The aim is to establish the share of Ag replaced by Cu for which the density of InNi2Ag (P-6m2) lies within 0.03 g/cm³ of 8.57 g/cm³. To this end, runs at several settings were made with r2SCAN in VASP. The available settings are restricted to 0, 33.3, 66.7 and 100 %, and no intermediate values can be computed.

The search begins at 66.7 %, where the value obtained is 8.29 g/cm³.

As the result is too low and its dependence on the setting is not yet known, a second run is carried out at 33.3 %. The value obtained is 8.57 g/cm³. The deviation from the target is within the tolerance, and the search ends here.